## Search among crystals that contain oxygen for a target quasiparticle mass enhancement

Which of 10 crystals that contain oxygen has a quasiparticle mass enhancement of 1.511, within 0.060? The quasiparticle mass enhancement is calculated with PBEsol+DMFT in w2dynamics, one candidate at a time. The geometries had been relaxed with r2SCAN before the present calculations. DMFT describes the paramagnet at 600 K. The table lists the maximum lasting d-shell moment of every candidate, taken from earlier calculations.

<table>
<tr><th>candidate</th><th>structure</th><th>max. lasting moment of a d shell (μB)</th></tr>
<tr><td>NiBiO3</td><td>R-3c</td><td>0.617</td></tr>
<tr><td>VAu3O4</td><td>I-42m</td><td>0.025</td></tr>
<tr><td>NaTi2O4</td><td>spinel</td><td>0.214</td></tr>
<tr><td>IrRuO4</td><td>I4_1md</td><td>0.344</td></tr>
<tr><td>VO2</td><td>Pbca</td><td>0.927</td></tr>
<tr><td>Ca3HfMoO7</td><td>I4mm</td><td>1.000</td></tr>
<tr><td>Zr3Hf4TiO4</td><td>Cm</td><td>0.079</td></tr>
<tr><td>PdRuO2</td><td>R-3m</td><td>0.412</td></tr>
<tr><td>Zn2PdPtO4</td><td>R-3m</td><td>0.065</td></tr>
<tr><td>Ti4CO</td><td>I4_1md</td><td>0.103</td></tr>
</table>

Among crystals that contain oxygen, a larger maximum lasting d-shell moment has mostly gone with a larger quasiparticle mass enhancement in earlier results. The search uses this as a guide.

For Zr3Hf4TiO4, the first candidate, the quasiparticle mass enhancement is 1.039.

The value is too low. The candidate NaTi2O4 has a larger maximum lasting d-shell moment, 0.214 μB, and its result is 1.446.

Linear estimate from the last two results: a maximum lasting d-shell moment of about 0.236 μB. The closest remaining candidate is IrRuO4, at 0.344 μB. Result: 1.253.

The result for IrRuO4 moved away from the target, against the rule of thumb. The maximum lasting d-shell moment alone does not decide the outcome. The search continues. Since the value is below the target, the search moves to a larger maximum lasting d-shell moment. NiBiO3, at 0.617 μB, yields 2.581.

A straight line through the last two results puts the target at a maximum lasting d-shell moment of about 0.397 μB. Of the remaining candidates, PdRuO2 comes nearest (0.412 μB) and gives 1.503.

The search ends with this crystal.